In this example, the question is which of 13 crystals of 5 elements has a formation energy of -2.2905 eV/atom, within 0.1000 eV/atom. We calculate the formation energy for one candidate at a time, using r2SCAN in GPAW.

The mean atomic mass of each candidate is already known, as listed in the table below.

```
candidate	structure	mean atomic mass (u)
AlIn2BSb2As2	Amm2	82.6
HfIn4Si2GeO14	Cm	45.0
CdPb3Te2SeS	P1	137.5
NaLaZrHfO6	Cm	52.8
CuAgHgGeS4	Ama2	71.6
Zr2Hf2NbC3N2	Imm2	69.6
HfSi2Ge4SnO16	Cm	37.5
CaCdH2Cl2O2	P3m1	32.2
Mg2Zn2SiGeO8	Cm	29.1
Mg3Ti2ZnSi2O12	P1	24.1
Cu2HgPbSeS3	P1	88.8
ZrTiTaNiSi4	Pm	61.4
Si3Ge2SnPb2C4	P1	67.6
```

What do earlier results for crystals of 5 elements tell us? Mostly, a higher mean atomic mass goes together with a higher formation energy, and we will let this guide the choice.

Starting with Cu2HgPbSeS3, the calculation yields -0.3061 eV/atom.

The value lies above the target. A crystal with a lower mean atomic mass is therefore next: HfSi2Ge4SnO16, whose mean atomic mass is 37.5 u. It gives -2.2277 eV/atom.

This is the crystal we were looking for, so the search is finished.